The question is at which biaxial strain in the (001) plane the Young's modulus of YGaN2 (P-4m2) equals 87.5 GPa, to within 1.0 GPa. It is answered by PBEsol calculations carried out in Quantum ESPRESSO 7.5. Runs are available only at the following settings: -3, -2, -1 and 0 %.

The initial calculation at 0 % yields 90.5 GPa. Run 1 was made at an extreme setting, and its result was too high. The search therefore continues on one side only, with -2 %. Result: 74.0 GPa. Since the results at -2 % and 0 % bracket the target, -1 % is chosen next. Result: 84.2 GPa. Result of the search: no suitable setting. The target value 87.5 GPa lies between the results for the neighbouring settings -1 % and 0 %. Of these, 0 % is closer, at 90.5 GPa. Interpolating linearly between them places the target near -0.5 %.